This page records a search among 15 nitrogen-doped crystals for a substitution energy of 4.37 eV, within 0.20 eV. Each candidate is calculated in turn with PBEsol in Quantum ESPRESSO. From earlier calculations, the following values of change in volume per atom are available for the candidates:

| candidate | crystal structure | defect | change in volume (%) |
|---|---|---|---|
| Si3GeC2 | C222_1 | N-doped, cell of 24 atoms | -0.7 |
| Zr4Pd2O | Fd-3m | N-doped, cell of 28 atoms | 0.0 |
| LaO | rock salt | N-doped, cell of 32 atoms | 0.6 |
| Zn6Se5S | Cm | N-doped, cell of 24 atoms | -5.6 |
| SiSn3O8 | Cmmm | N-doped, cell of 24 atoms | 0.9 |
| Nb2O5 | Pbam | N-doped, cell of 28 atoms | 5.4 |
| BaSrTi2O6 | I4mm | N-doped, cell of 30 atoms | 0.3 |
| RuO2 | rutile | N-doped, cell of 24 atoms | 0.4 |
| Ca3SiO5 | R3m | N-doped, cell of 27 atoms | 0.7 |
| Li4RhH4 | I4/m | N-doped, cell of 36 atoms | 0.5 |
| SiB3 | Imma | N-doped, cell of 32 atoms | -1.1 |
| AlInO3 | P6_3/mmc | N-doped, cell of 30 atoms | 0.6 |
| CdO | rock salt | N-doped, cell of 32 atoms | -0.1 |
| SiO2 | P3_121 | N-doped, cell of 27 atoms | 0.8 |
| Si2GeC | P-4m2 | N-doped, cell of 32 atoms | 0.2 |

For nitrogen-doped crystals, earlier results indicate that the substitution energy is mostly higher when the change in volume per atom is larger. This trend was applied when selecting candidates. The search is started with N-doped Li4RhH4. Its substitution energy is found to be 0.07 eV. The value lies below the target, and a candidate with a larger change in volume per atom is taken: N-doped Nb2O5 (5.4 %), which gives 4.95 eV. With the result above the target, N-doped SiSn3O8 is calculated next, as its change in volume per atom of 0.9 % is smaller. This yields 4.31 eV. The search is complete at this point. The crystal sought is this one, found after three runs.